The aim is the strain along [0001] under uniaxial stress at which AlCuO2 (R-3m) has a density of 4.944 g/cm³, to within 0.006 g/cm³. Calculations use LAK in VASP 6.6.1. Runs are restricted to -2, -1, 0, +1 and +2 %, and the search is confined to these settings.

At 0 %, the first calculation gives 5.004 g/cm³. It is known that stretching a crystal usually lowers its density. Because the current value is too high, the next run used +1 % and obtained 4.974 g/cm³. By a straight line through the last two runs, the target lies at about +2.0 %. Taking the nearest setting, +2 %, the result is 4.942 g/cm³. Since the result is within the tolerance, the search ends.